The question considered here is at which biaxial strain in the (001) plane the mean nearest-neighbour distance of BaCaTi2O6 (P4mm) reaches 2.0131 Å, to within 0.0020 Å. It is answered by calculations with MACE-MPA-0 in MACE 0.3.16. The available settings are restricted to -2, -1, 0, +1 and +2 %, and no intermediate values can be computed.

The first run, at 0 %, gives 2.0383 Å.

The next run uses −2 % and gives 2.0131 Å. This setting was chosen because the value so far was too high, and stretching a crystal usually moves its atoms apart. The result is thus close enough to the target, and the search is complete after two runs.